# A search over the pressure for the mean nearest-neighbour distance of VZn3 (Cu3Au type)

The aim of this search is to find the pressure at which the mean nearest-neighbour distance of VZn3 (Cu3Au type) reaches 2.6003 Å, within 0.0020 Å. The question is answered with LDA calculations in GPAW. Runs can be carried out only at 0, 2, 4 and 8 GPa, so the answer has to be found among these settings.

The initial run is made at 2 GPa and gives 2.6122 Å.

Pressure usually brings the atoms closer together, as is known from physics. With the current value too high, this fixes the side on which the next setting lies, and 8 GPa was therefore run. Its result was 2.5822 Å.

Drawing a straight line through the last two runs places the target near 4.4 GPa. The closest setting that can be used is 4 GPa, and there the result is 2.6015 Å.

The value now agrees with the target of 2.6003 Å within the tolerance, and the search is complete after three runs.